# The thickness of a film with (110) faces at which CaV2O6 (C2/m) attains a specified surface energy

The surface energy of CaV2O6 (C2/m) is to be brought to 0.526 J/m², within 0.004 J/m², by adjusting the thickness of a film with (110) faces. All runs use PBEsol in VASP. The admissible settings are limited to 3.4, 6.8, 10.3 and 13.7 Å.

Starting at 3.4 Å, the value obtained is 0.438 J/m². An extreme setting was used for the first run, and the resulting value fell short of the target. The remaining settings all lie on one side of it. Of these, 10.3 Å came next and gave 0.515 J/m². The direction was correct, though the step was too small. At 13.7 Å, further on, the value is 0.524 J/m². This meets the target within the tolerance. The search concludes after three runs.

The complete record of runs, in the order in which they were made, is as follows.

```
thickness (Å),surface energy (J/m²)
3.4,0.438
10.3,0.515
13.7,0.524
```